The search covers 13 films with (110) faces that contain nitrogen, with a target ionisation energy of 4.3 eV and a tolerance of 0.1 eV. Calculations are made with PBEsol in VASP 6.6.1, one candidate at a time.

For each candidate, the mean nearest-neighbour distance from previous calculations is shown in the table below.

| candidate | crystal structure | film | mean nearest-neighbour distance (Å) |
|---|---|---|---|
| ScInN2(110) | P4/mmm | 4.6 Å | 2.18 |
| ScAl2InN4(110) | Imma | 4.3 Å | 2.06 |
| Sc4AlN5(110) | I4/mmm | 6.6 Å | 2.11 |
| Sc3Al2N5(110) | I4/mmm | 4.3 Å | 2.05 |
| Ti2N2O(110) | Cmc2_1 | 20.5 Å | 1.83 |
| Sc4InN5(110) | I4/mmm | 9.0 Å | 2.19 |
| B3P2N(110) | – | 10 Å, N at the surface | 1.77 |
| Sc3In2N5(110) | I4/mmm | 4.5 Å | 2.17 |
| Si2N2O(110) | Cmc2_1 | 14.1 Å | 1.66 |
| CaGeN2(110) | I-42d | 3.8 Å | 1.91 |
| Li4PC2N3(110) | Amm2 | 8.0 Å | 1.59 |
| ScN(110) | rock salt | 12.7 Å | 2.14 |
| Ti2SnBrN3(110) | P4/mmm | 4.3 Å | 2.09 |

In choosing among the candidates, use is made of the observation that, for films with (110) faces that contain nitrogen, a larger mean nearest-neighbour distance mostly goes with a lower ionisation energy. An ionisation energy of 6.8 eV is obtained for Si2N2O(110), the first candidate. This is too high, so a crystal with a larger mean nearest-neighbour distance is taken next: Sc4InN5(110), with 2.19 Å. It gives 3.9 eV. A straight line through the last two results puts the target at a mean nearest-neighbour distance of about 2.12 Å. Sc4AlN5(110) comes nearest among those left (2.11 Å) and gives 3.6 eV. The value for Sc4AlN5(110) departs from the target despite the rule of thumb, indicating that the mean nearest-neighbour distance is not decisive by itself. The search proceeds. Since the value is too low, CaGeN2(110) is calculated next for its smaller mean nearest-neighbour distance of 1.91 Å. The result is 4.4 eV. The crystal sought is thus identified after four runs.